Using VASP 6.6.1 at the PBE level, we search for the pressure that brings the lattice parameter a of HfFe2 (P6_3/mmc) to 4.84 Å within 0.01 Å. Runs are available at 0, 5, 10 and 15 GPa and at no intermediate values.

We start at 0 GPa and obtain 4.94 Å. Because pressure usually shortens the lattice parameters, a result that is too high points to 10 GPa as the next setting. This run gives 4.84 Å. After two runs, 10 GPa is found to give 4.84 Å, which meets the target of 4.84 Å.